Tuning the volume per atom of LaN (rock salt) by isotropic strain

The aim is to find the isotropic strain that brings the volume per atom of LaN (rock salt) to 17.22 Å³, to within 0.09 Å³. Calculations use PBE in the unnamed plane-wave code. Any run has to use one of -2.84, -0.72, 0 and +0.44 %.

Starting at 0 %, the calculation yields 18.72 Å³. The value so far is too high. Since a stretched lattice has more volume per atom, the next run uses -0.72 %, which gives 18.32 Å³. Drawing a straight line through the last two points puts the target near -2.70 %. We run the closest available setting, -2.84 %, and get 17.17 Å³. This lies within the tolerance of the target, so the search ends after three runs.

Each of the runs just described is listed below, in the order in which it was made.

```
strain (%)	volume per atom (Å³)
0	18.72
-0.72	18.32
-2.84	17.17
```